A screen of elemental crystals by Drude plasma energy

In this part we want to find which of 9 elemental crystals has a Drude plasma energy of 9.03 eV, within 0.10 eV. The Drude plasma energy is calculated for one candidate at a time with rVV10 in VASP. For each candidate, the Fermi velocity is known from previous calculations:

\begin{tabular}{lr}
\hline
candidate & mean Fermi velocity (×10⁵ m/s) \\
\hline
Na (bcc) & 10.910 \\
Li (fcc) & 7.909 \\
Re (fcc) & 7.029 \\
Tc (fcc) & 6.501 \\
Ir (fcc) & 7.300 \\
Fe (fcc) & 3.760 \\
Au (fcc) & 13.058 \\
W (bcc) & 7.791 \\
Rh (fcc) & 5.633 \\
\hline
\end{tabular}

Earlier results for elemental crystals show that those with a higher Fermi velocity mostly have a lower Drude plasma energy. We used this to guide which candidate to try.

First we calculated Tc: 10.04 eV. The result is too high. Li, with a Fermi velocity of 7.909 ×10⁵ m/s, is a candidate with a higher Fermi velocity, and it gives 6.69 eV. Drawing a straight line through the two latest results, we expect the target near a Fermi velocity of 6.926 ×10⁵ m/s. The closest remaining candidate is Re at 7.029 ×10⁵ m/s, which gives 9.09 eV. This matches 9.03 eV within the tolerance, so the search is over.